## Matching a required maximum zone-centre phonon frequency without LO shift among crystals that contain aluminium

Among 11 crystals that contain aluminium, which one reaches a maximum zone-centre phonon frequency without LO shift of 305.2 cm⁻¹ within 10.0 cm⁻¹? PBE calculations in SIESTA 5.4.2 test one candidate at a time. From earlier calculations, the candidates have the following values of mean nearest-neighbour distance:

| candidate | structure | mean nearest-neighbour distance (Å) |
|---|---|---|
| AlNiCuAg | F-43m | 2.6119 |
| NbAl3 | I4/mmm | 2.7271 |
| InAlSb2 | P3m1 | 2.7476 |
| ZnAlCo | half-Heusler | 2.4365 |
| AlInAsP | Pmm2 | 2.5253 |
| TaAl3 | I4/mmm | 2.7307 |
| GaAl3N4 | P-43m | 1.9178 |
| TiAl6W | P4/mmm | 2.7062 |
| AlNi | CsCl type | 2.5087 |
| LiAlCl4 | P-42c | 2.2325 |
| Al2PN | R3m | 2.0474 |

The search is guided by a trend seen in earlier results for crystals that contain aluminium: where the mean nearest-neighbour distance is larger, the maximum zone-centre phonon frequency without LO shift is mostly lower.

The calculation for Al2PN comes first and yields 627.5 cm⁻¹. Too high, so the search moves to a larger mean nearest-neighbour distance. The choice is TiAl6W, with 2.7062 Å, which gives 364.6 cm⁻¹. Since the value lies above the target, InAlSb2 is chosen next for its larger mean nearest-neighbour distance of 2.7476 Å. It yields 299.1 cm⁻¹. The result lies within the tolerance, so this crystal is the one sought. The search took three runs.